## Determination of the biaxial strain in the (11-20) plane at which SiO2 (P6_222) attains a target strain normal to the plane

The question addressed here was at which biaxial strain in the (11-20) plane the strain normal to the plane of SiO2 (P6_222) would equal 1.15 % to within 0.20 %. It was answered with PBE calculations in GPAW. The grid of settings comprised -2, -1, +1 and +2 % only.

Starting at +1 %, we obtained −1.03 %. The result was too low. It is known that a crystal that is stretched in a plane usually gets thinner across it. The search therefore moved to −2 %, and this run gave 2.09 %. From the last two points, a linear estimate put the target at roughly −1.1 %. The closest setting, −1 %, was used next and gave 1.04 %. This agreed with the target of 1.15 % within the tolerance, and no more runs were needed after three runs.